Searching crystals that contain phosphorus for a target band gap

Among 10 crystals that contain phosphorus, we look for one whose band gap equals 1.05 eV to within 0.05 eV. The band gap is calculated with PBEsol in SIESTA, one candidate after another. Before these calculations were made, the crystal structures had been relaxed with a different method, PBE. To steer the search we use the mean atomic mass, which is already known for every candidate, as shown in the table below.

\begin{tabular}{lr}
\hline
candidate & mean atomic mass (u) \\
\hline
Ga3As2P (Imm2) & 65.00 \\
Ga3InP4 (P-43m) & 55.99 \\
Ca3Zn6BiAs3P2 (P31m) & 67.21 \\
MgSiP2 (Pna2\_1) & 28.58 \\
In3AsP2 (P4mm) & 80.22 \\
NiMoP (P-62m) & 61.87 \\
NiPdP (P-62m) & 65.36 \\
Al2GaInP4 (Cm) & 45.30 \\
Ga5As4P (R3m) & 67.93 \\
FeNiP (Pm) & 48.50 \\
\hline
\end{tabular}

Our choice is guided by earlier results for crystals that contain phosphorus, in which a higher mean atomic mass mostly went along with a smaller band gap.

Beginning with Ga5As4P, we find a band gap of 0.43 eV.

Since the value is too low, the search turns to a lower mean atomic mass, choosing Ga3InP4 (55.99 u). It gives 1.06 eV.

That falls within the tolerance, so the search ends here with this crystal after two runs.